### Finding the biaxial strain in the (0001) plane that gives GaInAs2 (P3m1) a chosen density

Problem: find the biaxial strain in the (0001) plane for which the calculated density of GaInAs2 (P3m1) lies within 0.01 g/cm³ of 5.60 g/cm³. Method: PBEsol, in the unnamed plane-wave code. Only the following settings are available for runs: -1.6, -0.8, 0, +0.8 and +1.6 %.

The first run, at 0 %, gives 5.46 g/cm³.

Here stretching a crystal usually lowers its density. With the value so far too low, that places the next run at −1.6 %, and the result there is 5.60 g/cm³. We have reached the target of 5.60 g/cm³ within the tolerance, which ends the search.